We sought, among 14 crystals that contain bromine, a crystal with a maximum zone-centre phonon frequency without LO shift of 80 cm⁻¹ to within 20 cm⁻¹. Candidates were calculated one after another with MACE-MPA-0 using MACE. The following table gives the volume per atom of the candidates, taken from earlier calculations.

| candidate | structure | volume per atom (Å³) |
|---|---|---|
| RbScPBr | R3m | 28.41 |
| KLiSn4Br10 | I422 | 32.84 |
| Ta4BrN | P4mm | 16.77 |
| Li2Ag2BrCl3 | Pmm2 | 20.82 |
| Mg2PBr | R-3m | 22.01 |
| CsSnI2Br | P4/mmm | 46.68 |
| RbHgBr3 | cubic perovskite | 36.42 |
| Ba2LiBrO6 | Fm-3m | 13.59 |
| RbBr | CsCl type | 36.73 |
| KBr | CsCl type | 33.22 |
| Hg2AsBr | R-3m | 26.85 |
| SbBrO2 | P4/mmm | 20.86 |
| GaCuAsBr | I2_12_12_1 | 24.78 |
| NaAgIBr | R3m | 29.48 |

Earlier results for crystals that contain bromine show that those with a larger volume per atom mostly have a lower maximum zone-centre phonon frequency without LO shift. This trend was used to guide the choice among the candidates.

The first candidate, NaAgIBr, gives a maximum zone-centre phonon frequency without LO shift of 134 cm⁻¹. As the result exceeds the target, we turned to a crystal with a larger volume per atom, namely KLiSn4Br10 (32.84 Å³), which yields 178 cm⁻¹. The outcome for KLiSn4Br10 does not follow the rule of thumb, suggesting that the volume per atom accounts for only part of the variation. With the value above the target, the search moved to RbBr, a crystal with a larger volume per atom (36.73 Å³), which gives 66 cm⁻¹. This crystal thus satisfies the target of 80 cm⁻¹ within the tolerance and is the one sought.